Among 11 crystals that contain chlorine, we calculate the minimum direct gap of one candidate at a time with PW91 in SIESTA, looking for one within 0.2 eV of 4.1 eV.

The table below gives the mean atomic mass, which is known for all candidates:

\begin{tabular}{lrr}
\hline
candidate & structure & mean atomic mass (u) \\
\hline
CsClO4 & F-43m & 38.73 \\
NaCl & CsCl type & 29.22 \\
KClO4 & I4\_1/a & 23.09 \\
K4AgCl5 & Immm & 44.15 \\
Cs2Ge2Br3Cl3 & P-4m2 & 75.71 \\
CsAgCl2 & P-3m1 & 77.92 \\
Na3BrCl2 & P-6m2 & 36.63 \\
SrCl2 & fluorite & 52.84 \\
RbAgCl2 & P-3m1 & 66.06 \\
KAgCl2 & P-3m1 & 54.47 \\
Cs2Sn2Br3Cl3 & P-4m2 & 84.93 \\
\hline
\end{tabular}

Earlier results for crystals that contain chlorine offer a useful guide: those with a higher mean atomic mass mostly have a smaller minimum direct gap.

1. The first candidate is K4AgCl5, with a minimum direct gap of 3.0 eV.
2. That is too low, so the next pick has a lower mean atomic mass: NaCl, at 29.22 u. It gives 4.6 eV.
3. On a straight line through the last two results, the target falls at a mean atomic mass of about 33.89 u. So we try Na3BrCl2, the closest one left at 36.63 u, and get 4.0 eV.

That matches the target of 4.1 eV, so this crystal is the one the search was after.